### Searching crystals that contain sulfur for a target effective hole mass

This section identifies which of 13 crystals that contain sulfur has an effective hole mass of 1.25 mₑ, within 0.04 mₑ. We calculated candidates one by one with r2SCAN in VASP 6.6.1. We list below the band gap of each candidate. The values come from earlier calculations.

```
candidate	band gap (eV)
Ga4SeC2S (I-4)	1.78
Al2Se2S (Cm)	1.80
La3AgGeS7 (P6_3)	2.29
CsRbPt3S4 (Cmcm)	1.73
Cd5HgSe3S3 (P3m1)	0.74
K2TaAgS4 (Fddd)	2.77
AlGaAg2S4 (P222_1)	1.99
KIrS2 (P-3m1)	1.55
NaPt2S3 (R-3m)	1.21
Sn2SO5 (C2/m)	2.75
AlInS3 (R-3)	2.04
Mg2Zn3TeS4 (R3m)	0.69
ScInS2 (R3m)	0.53
```

We guided the choice by a trend seen in earlier results for crystals that contain sulfur. Those with a larger band gap mostly show a larger effective hole mass.

NaPt2S3 was calculated first. It gives 1.16 mₑ. To raise the result, we chose KIrS2, whose band gap is larger (1.55 eV). This gives 0.96 mₑ. For KIrS2, the value went the wrong way. The band gap alone does not decide the result. To raise the result, we chose AlGaAg2S4, whose band gap is larger (1.99 eV). This gives 0.74 mₑ. The result for AlGaAg2S4 runs against the expected trend. So the band gap does not fully determine the outcome. To raise the result, we chose K2TaAgS4, whose band gap is larger (2.77 eV). This gives 1.40 mₑ. The linear estimate for the band gap is 2.59 eV. Among those left, Sn2SO5 is closest, at 2.75 eV. Its value is 1.28 mₑ. This is the crystal that was sought.